**The biaxial strain in the (0001) plane at which ZrTi2 (P6/mmm) reaches a given mean nearest-neighbour distance**

At which biaxial strain in the (0001) plane does the mean nearest-neighbour distance of ZrTi2 (P6/mmm) reach 2.807 Å, within 0.001 Å? Calculations with PBEsol in SIESTA answer this. The choice of setting is limited to 0, +0.5, +1 and +1.5 %.

At 0 %, the first run gives 2.790 Å. The value so far is too low. We know that stretching a crystal usually moves its atoms apart. So the next setting is +0.5 %. It gives 2.796 Å. A linear estimate from the last two runs gives about +1.42 %. The closest setting we can use is +1.5 %. The result is 2.808 Å. This is within the tolerance of the target value. We stop here after three runs.